**Searching among crystals that contain lanthanum for a target minimum direct gap**

This section seeks, among 13 crystals that contain lanthanum, one whose minimum direct gap is 1.88 eV within 0.09 eV. Each candidate is calculated in turn with PBEsol in VASP.

Listed in the following table is the volume per atom of each candidate, as obtained in earlier calculations.

```
candidate	volume per atom (Å³)
BaLa2Cl8 (C2/m)	26.138
La2In2N3F3 (Pm)	15.901
NaLaZr2O6 (Imm2)	13.359
LaInO3 (R-3c)	13.944
LaScS3 (P3m1)	22.313
CsLaTe2 (R-3m)	41.728
La2Se2O (P2_1/c)	23.838
LaAl2BiO6 (P4/nbm)	10.731
LaSb5O12 (R-3m)	14.103
LaYTa2O8 (P2)	12.847
LaScO3 (R3c)	13.193
LaNbPb2O6 (Pmm2)	17.154
LiLaF4 (P-6m2)	12.012
```

As earlier results for crystals that contain lanthanum show, those with a larger volume per atom tend to have a smaller minimum direct gap, which serves as a guide in choosing candidates.

1. With NaLaZr2O6 as the first candidate, the result is 3.84 eV.
2. Next comes BaLa2Cl8, chosen for its larger volume per atom of 26.138 Å³ because the last result was too high, and it yields 4.06 eV.
3. With BaLa2Cl8, the result departs from the target rather than approaching it, so volume per atom does not account for everything. The search proceeds. With the value too high, CsLaTe2 follows, having a larger volume per atom of 41.728 Å³. It gives 1.93 eV.

Here the tolerance is met, and this crystal is the one that was looked for.